Finding the isotropic strain at which BAs (zinc blende) reaches a chosen volume per atom

The aim here is to find the isotropic strain at which the volume per atom of BAs (zinc blende) reaches 14.2 Å³, within 0.1 Å³. This is done with calculations using PBEsol in the unnamed plane-wave code. Only a fixed set of settings is available for the runs, namely -3.18, -0.49, 0, +0.54 and +1.55 %.

Starting at 0 %, the calculated value is 13.6 Å³.
The current result is too low. From physics it is known that a stretched lattice has more volume per atom. Following this, the next run used +1.55 % and gave 14.2 Å³.
With this value inside the tolerance, the search is finished.